Among 12 crystals that contain selenium, we want one whose minimum direct gap is 0.387 eV, within 0.070 eV. The minimum direct gap is calculated for each candidate in turn, with HSE06 in the unnamed plane-wave code. Structural relaxation was done separately and earlier, with PBE+D3(BJ).

The table gives the mean atomic mass of each candidate, which is known in advance.

| candidate | structure | mean atomic mass (u) |
|---|---|---|
| WSe3 | P4/ncc | 105.19 |
| ZrSeS | P3m1 | 67.42 |
| GaInSe2 | P-6m2 | 85.62 |
| Bi2Sb2Te5Se | Cm | 137.85 |
| Bi2TeSeS | R3m | 131.32 |
| BiAsTe2Se | R3m | 123.61 |
| WMoSe4 | C2/m | 99.28 |
| FeSe2 | Pnnm | 71.26 |
| Bi2Te2Se | R-3m | 150.43 |
| Hf3SeS5 | P3m1 | 86.08 |
| WMoSe4 | P-6m2 | 99.28 |
| Sn3Se4S2 | C2/m | 81.79 |

Among crystals that contain selenium, those with a higher mean atomic mass mostly have a smaller minimum direct gap, judging by earlier results. That shapes which candidate we try. We start with WMoSe4 (C2/m). Its minimum direct gap is 1.693 eV. Above target, so on to Bi2Te2Se, where the mean atomic mass is higher (150.43 u). It gives 0.409 eV. That matches the target of 0.387 eV, and the search ends with this crystal.